Calculations with PBEsol in VASP 6.6.1 locate the pressure at which the c-axis thermal expansion coefficient at 300 K of PtS (P4_2/mmc) comes to 5.02 ×10⁻⁶/K, accepting a deviation of 0.07 ×10⁻⁶/K. We compute this quantity only at 0, 2.5, 5, 7.5 and 10 GPa.

A first calculation at 0 GPa gives 5.58 ×10⁻⁶/K. Because the first run sits at an extreme setting and its value exceeds the target, every remaining candidate lies on one side. The next run uses 2.5 GPa and yields 5.29 ×10⁻⁶/K. The straight line through the two most recent points crosses the target at roughly 4.8 GPa. Running at 5 GPa, as close as the settings allow, gives 5.04 ×10⁻⁶/K. This result lies within the tolerance, and the search ends.